# A crystal with a given ionisation energy among films with (100) faces

Which of 10 films with (100) faces has an ionisation energy of 5.132 eV, within 0.080 eV? The ionisation energy is calculated with PBEsol in the unnamed plane-wave code, one candidate at a time. Earlier calculations give the mean nearest-neighbour distance of each candidate:

```json
[
  {"candidate": "Ba2CdAs2(100)", "crystal structure": "Cmc2_1", "film": "9.1 Å", "mean nearest-neighbour distance (Å)": 2.8509},
  {"candidate": "Mg2AlAgS4(100)", "crystal structure": "I-42m", "film": "8.5 Å", "mean nearest-neighbour distance (Å)": 2.2898},
  {"candidate": "AlIn4As3P2(100)", "crystal structure": "I-4m2", "film": "8.4 Å", "mean nearest-neighbour distance (Å)": 2.5152},
  {"candidate": "GeO2(100)", "crystal structure": "rutile", "film": "13.3 Å", "mean nearest-neighbour distance (Å)": 1.8636},
  {"candidate": "Ga3As2P(100)", "crystal structure": "Imm2", "film": "5.9 Å", "mean nearest-neighbour distance (Å)": 2.3793},
  {"candidate": "Ba2HfSe4(100)", "crystal structure": "I4/mmm", "film": "7.7 Å", "mean nearest-neighbour distance (Å)": 2.7512},
  {"candidate": "Mg2SbN3(100)", "crystal structure": "Cmc2_1", "film": "15.4 Å", "mean nearest-neighbour distance (Å)": 2.0016},
  {"candidate": "Ag2HgGeSe4(100)", "crystal structure": "I-42m", "film": "8.8 Å", "mean nearest-neighbour distance (Å)": 2.4422},
  {"candidate": "Sr5TeSe4(100)", "crystal structure": "I4/m", "film": "5.0 Å", "mean nearest-neighbour distance (Å)": 2.9809},
  {"candidate": "AlGaAg2As2I2(100)", "crystal structure": "C2", "film": "6.1 Å", "mean nearest-neighbour distance (Å)": 2.5233}
]
```

Among films with (100) faces, a larger mean nearest-neighbour distance mostly goes with a lower ionisation energy, as earlier results show. The search uses this to pick candidates.

1. First comes Mg2AlAgS4(100), whose ionisation energy is 6.270 eV.
2. The value exceeds the target. A crystal with a larger mean nearest-neighbour distance is next, AlGaAg2As2I2(100) with 2.5233 Å, and it gives 4.826 eV.
3. The linear estimate from the last two results places the target near a mean nearest-neighbour distance of 2.4738 Å. The closest candidate left is Ag2HgGeSe4(100) (2.4422 Å), which yields 5.589 eV.
4. Linear estimate for the mean nearest-neighbour distance: about 2.4908 Å. The nearest remaining candidate, AlIn4As3P2(100) at 2.5152 Å, gives 5.087 eV.

That meets the tolerance. The search ends here after four runs.